**Searching crystals that contain cadmium for a given minimum optical phonon frequency**

The aim is to find, among 13 crystals that contain cadmium, one with a minimum optical phonon frequency of 59.99 cm⁻¹ (tolerance 2.00 cm⁻¹). Each candidate is calculated in turn with PBEsol in VASP 6.6.1.

Known volumes per atom from earlier calculations, per candidate:

| candidate | structure | volume per atom (Å³) |
|---|---|---|
| Cd2SeS | P-6m2 | 21.388 |
| Cd2TeS | P-4m2 | 29.306 |
| MgCd3Se4 | P-43m | 27.689 |
| In2CdO4 | spinel | 13.944 |
| Cd2SiSnP4 | I-4 | 22.953 |
| BeCd2HgTe4 | Pmm2 | 30.825 |
| CdSe2 | Pa-3 | 24.093 |
| CdHg2Te2Se | P3m1 | 32.588 |
| CdS | P3m1 | 24.808 |
| SrZnCdAs2 | P3m1 | 23.594 |
| CdPb2Te3 | P-3m1 | 31.185 |
| Mg4CdSe2S3 | R3m | 24.382 |
| CdCoF4 | Cmmm | 13.303 |

The choice is guided by earlier results for crystals that contain cadmium, where a larger volume per atom mostly came with a lower minimum optical phonon frequency.

In2CdO4 first: 81.41 cm⁻¹. Too high, so next a crystal with a larger volume per atom: Cd2SeS (21.388 Å³), which gives 60.57 cm⁻¹. This crystal meets the target within the tolerance. Total: two runs.